Which of 10 sheets that contain tantalum has a density of states near the Fermi level of 0.351 states/eV per atom, within 0.010 states/eV per atom? To find out, I calculated the density of states near the Fermi level for one candidate at a time. I used PBEsol in the unnamed code. Earlier calculations give the mean nearest-neighbour distance for every candidate. We collect them in the following table.

| candidate | mean nearest-neighbour distance (Å) |
|---|---|
| Ta4MoS10 | 2.4363 |
| ZrHfTaSe6 | 2.6161 |
| TaSnTe4 | 2.8024 |
| Ta3NbS8 | 2.4564 |
| Ta2W2MoS10 | 2.4064 |
| TaWTe3S | 2.5591 |
| TaAsCl | 2.5706 |
| TaO2 | 2.0669 |
| TaSnS4 | 2.4775 |
| TiTa4S10 | 2.4379 |

We use a trend to guide the search. For sheets that contain tantalum, earlier results link a larger mean nearest-neighbour distance to a lower density of states near the Fermi level in most cases.

I started with Ta4MoS10. The calculation gives 0.495 states/eV per atom.

This is too high. The next choice is TaWTe3S, which has a larger mean nearest-neighbour distance of 2.5591 Å. Its result is 0.441 states/eV per atom.

I drew a straight line through the last two results. It meets the target at a mean nearest-neighbour distance of roughly 2.7638 Å. TaSnTe4 is nearest to this, with 2.8024 Å, and gives 0.360 states/eV per atom.

The result lies within the tolerance. This crystal is the answer, found after three runs.